This part concerns BeS (zinc blende). Using r2SCAN calculations in the unnamed code, I search for the biaxial strain in the plane normal to [001] at which its band gap is 3.51 eV, give or take 0.02 eV. I can only run calculations at the following settings: 0, +0.5, +1, +1.5, +2, +2.5 and +3 %.

At 0 % I get 3.59 eV. Since the first value, taken at one end of the available settings, was too high, the remaining candidates all lie on a single side. Next comes +1 %, and it gives 3.46 eV. From a straight line through the two most recent points, the target should be near +0.62 %. Running at +0.5 %, the closest available setting, gives 3.52 eV. That is close enough to the target of 3.51 eV, and the search ends here.

For reference, here are the runs from this report in the order in which I carried them out.

| strain (%) | band gap (eV) |
|---|---|
| 0 | 3.59 |
| 1 | 3.46 |
| 0.5 | 3.52 |